This search covers 10 crystals that contain tungsten. The target is a Drude plasma energy of 6.4 eV, within 0.1 eV, calculated with PBEsol in the unnamed plane-wave code for one candidate at a time. The Fermi velocity of every candidate is known from previous calculations and is tabulated as follows.

| candidate | structure | mean Fermi velocity (×10⁵ m/s) |
|---|---|---|
| WP | NiAs type | 7.08 |
| VWPC | R3m | 3.52 |
| TaCuW2 | P4mm | 3.89 |
| TaAl2W | P4/mmm | 4.81 |
| WMo | P4/nmm | 5.29 |
| TaNbW2 | F-43m | 7.18 |
| AlCo2W | P4/mmm | 3.88 |
| WMoSiC | P3m1 | 4.47 |
| Al2PtW | P4/mmm | 6.35 |
| AlWN2 | P3m1 | 2.47 |

For crystals that contain tungsten, previous results indicate that the Drude plasma energy is mostly higher where the Fermi velocity is higher. Candidates are chosen accordingly.

For the first candidate, TaCuW2, the Drude plasma energy is found to be 3.9 eV. As the value is below the target, Al2PtW is tried next, having a higher Fermi velocity (6.35 ×10⁵ m/s). It yields 6.4 eV. This matches the target of 6.4 eV within the tolerance, so the search is complete.